ZrHf3N2 (Amm2): locating a target density as a function of pressure

A target density of 12.28 g/cm³ for ZrHf3N2 (Amm2), within 0.05 g/cm³, is approached by varying the pressure, with each run computed using r2SCAN in VASP 6.6.1. The accessible settings were limited to 0, 5, 10, 15 and 20 GPa, and no intermediate values were considered.

The search is started at 0 GPa, where 11.71 g/cm³ is obtained. The current value was too low. Given that pressure raises the density, a run at 5 GPa was carried out, and 11.99 g/cm³ was found.

The target is estimated at roughly 10.2 GPa by a straight line through the last two points. The calculation is performed at the nearest available setting, 10 GPa, giving 12.25 g/cm³. With this value, the target of 12.28 g/cm³ is reached within the tolerance after three runs, and the search was stopped.

A complete list of the runs, in order of execution, is provided in the following table.

<table>
<tr><th>pressure (GPa)</th><th>density (g/cm³)</th></tr>
<tr><td>0</td><td>11.71</td></tr>
<tr><td>5</td><td>11.99</td></tr>
<tr><td>10</td><td>12.25</td></tr>
</table>